Looking through crystals that contain silicon for the right mean nearest-neighbour distance

In this example we search 9 crystals that contain silicon for one with a mean nearest-neighbour distance of 1.6557 Å, within 0.0300 Å. Each candidate's mean nearest-neighbour distance is calculated in turn with PET-OMat-S in UPET.

Before we start, here is the mean atomic mass of each candidate, which is known in advance.

| candidate | mean atomic mass (u) |
|---|---|
| HgSiN2 (P3m1) | 64 |
| Si6SnC (Cm) | 37 |
| TiSiO4 (F-43m) | 23 |
| Ni3PdSi4 (P2_1/m) | 49 |
| ZrHf3Si4 (Pm) | 92 |
| Lu2NiSi3 (P-6m2) | 82 |
| CdCo6Cu2Si3 (Cmmm) | 56 |
| ZrHf4TiSi2O16 (P-4m2) | 49 |
| Si2GeO6 (C2) | 25 |

Earlier results for crystals that contain silicon show that those with a higher mean atomic mass mostly have a larger mean nearest-neighbour distance. We use this to guide our choice.

The first candidate is ZrHf4TiSi2O16. Its mean nearest-neighbour distance comes out as 1.8216 Å. We are above the target, so we go to Si6SnC, whose mean atomic mass is lower at 37 u. This gives 2.1772 Å. With Si6SnC, we have moved away from the target despite the rule of thumb. The mean atomic mass alone does not decide the result, and we carry on searching. We are above the target, so we go to TiSiO4, whose mean atomic mass is lower at 23 u. This gives 1.6627 Å. This is within the tolerance, so this crystal is the one we were looking for.